# CdSiAsP (Cc): setting the band gap by share of Si replaced by Ge

For CdSiAsP (Cc), the share of Si replaced by Ge is varied until the band gap reaches 1.162 eV, within 0.040 eV. Each value comes from vdW-DF3-opt2 in Quantum ESPRESSO 7.5. The crystal structures were relaxed beforehand with HSE06. Settings available for runs: 0, 25, 50 and 75 %. Intermediate values are not covered.

Starting at 25 %, the result is 0.849 eV.

The result lies below the target. To find the direction, a second run at 50 % follows, giving 0.646 eV.

That moved away from the target. We turn around and run at 0 %, which gives 1.175 eV.

This is within the tolerance, so the search ends.